Calculations with PBE+D3(BJ) in GPAW were used to find at which biaxial strain in the (100) plane the in-plane stress of HfPtSe4 (P2/m) came to 3.08 GPa, within 0.30 GPa. The runs were restricted to the following settings: -3, -1.5, +1.5 and +3 %.

A first calculation at −1.5 % yielded −1.74 GPa. The result up to this point was too low. Because more stretching needs more tensile stress, the setting was changed to +3 %. This gave 3.20 GPa. This met the tolerance, and the search stopped after two runs.